# Biaxial strain in its plane and the minimum direct gap of MoO3 (single layer)

We seek the biaxial strain in its plane at which MoO3 (single layer) has a minimum direct gap of 2.90 eV, within 0.02 eV. The answer comes from PBE calculations in Quantum ESPRESSO. The available settings are -1.6, -0.8, 0, +0.8 and +1.6 %. No others can be used.

First, a run at 0 %. It gives 2.78 eV. The result falls short of the target. We need a second point to find the direction. At -1.6 % we get 2.52 eV. By a linear estimate from the last two runs, the target lies near +0.74 %. The closest setting is +0.8 %. Its result is 2.90 eV. The search ends here. The setting +0.8 % gives 2.90 eV, which meets the target.